The aim is to find the shear strain between [110] and [001] at which BaSrTi2O6 (P4/mmm) attains a mean nearest-neighbour distance of 2.1469 Å, to within 0.0008 Å. Calculations with MACE-MPA-0 in MACE provide the answer. Runs are available at 0, +2.25, +4.5 and +6.75 % and at no other settings.

We begin at 0 % and obtain 2.1568 Å.

With the first run at the edge of the range and its value too high, every remaining candidate lies on one side. The search turns to +4.5 % and obtains 2.1465 Å.

This is within the tolerance of the target value, so the search ends.

Interpolation between the runs puts exactly 2.1469 Å at about +4.33 %.